Target band gap for MgTaNbO6 (P4_2nm): search over biaxial strain in the (001) plane

At which biaxial strain in the (001) plane does the band gap of MgTaNbO6 (P4_2nm) reach 2.41 eV, within 0.01 eV? Calculations with PBEsol in GPAW 26.7.0 answer this. Calculations can be run at 0, +0.75, +1.5 and +2.25 % and at no other settings.

Starting at +0.75 %, the result is 2.46 eV. To find the direction from a result that is too high, a second run is made at +2.25 %, giving 2.41 eV. This meets the target 2.41 eV within the tolerance. The search ends here, after two runs.